The share of S replaced by Te is varied for PbS (rock salt). The aim is a volume per atom of 31.896 Å³, with a tolerance of 0.400 Å³. VASP computes each run with PBEsol. Only the following settings can be computed: 0, 25, 50, 75 and 100 %.

First run: at 0 %, the value is 25.774 Å³.
An extreme setting was tried first. The value there is too low. Only one direction is left open. Setting 25 % is run next. It yields 27.785 Å³.
Draw a straight line through the last two points. It meets the target near 76 %. At 75 %, the closest setting, we get 31.684 Å³.
Target reached: at 75 %, the value is 31.684 Å³. The search needed three runs.